## On the biaxial strain in the (0001) plane required for a chosen mean nearest-neighbour distance in Nb3Al2Mo3 (R32)

For Nb3Al2Mo3 (R32), we seek the biaxial strain in the (0001) plane that yields a mean nearest-neighbour distance of 2.5959 Å to within 0.0020 Å, by means of PET-OMat-S calculations in UPET. No settings other than -2, -1, 0, +1 and +2 % were included in the calculations.

An initial run at +2 % yields 2.6289 Å. The present value is too high. Because stretching a crystal usually moves its atoms apart, the appropriate next setting is +1 %, and this yields 2.6231 Å.

The last step moved in the right direction but not far enough, so the next run is at 0 %, further along. It gives 2.6161 Å. The last two runs, joined by a straight line, indicate a setting of about -2.9 %. The nearest available choice is -2 %, returning 2.5951 Å. The target is reproduced within the tolerance, and the search terminates at this point.